### A search through crystals that contain cobalt for a given longitudinal speed of sound

The task is to find a crystal among 12 crystals that contain cobalt whose longitudinal speed of sound is 4.622 km/s. A deviation of 0.080 km/s is allowed. We calculate one candidate after another with SevenNet-l3i5 in SevenNet 0.13.0. Previous calculations provide the mean nearest-neighbour distance for all candidates. They are listed in the following table.

```
candidate            mean nearest-neighbour distance (Å)
Al7Co3Ni2Pt2 (P2/m)                                 2.48
Al7Co5Pt2 (P2/m)                                    2.46
YCo2Ni2B (C222)                                     2.24
AlCo (CsCl type)                                    2.47
CoAg (Cmmm)                                         2.57
CoNiPt2 (Pmmm)                                      2.65
Al8Co3Ir5 (Pmmm)                                    2.52
CoNiMoSi6 (I4mm)                                    2.36
CoNiRuSi6 (P3m1)                                    2.32
Co4NiCu2Pt (P2/m)                                   2.51
FeCoSi4 (R-3m)                                      2.32
Co5CuRu (P-6m2)                                     2.49
```

Earlier data on crystals that contain cobalt help here. In these, the longitudinal speed of sound is mostly lower where the mean nearest-neighbour distance is larger. This tells us which candidate to try. We begin with Al7Co5Pt2, which gives 5.657 km/s. Too high. We move to a larger mean nearest-neighbour distance and choose CoNiPt2 (2.65 Å). The result is 4.668 km/s. The result is close enough to the target. This crystal is the answer.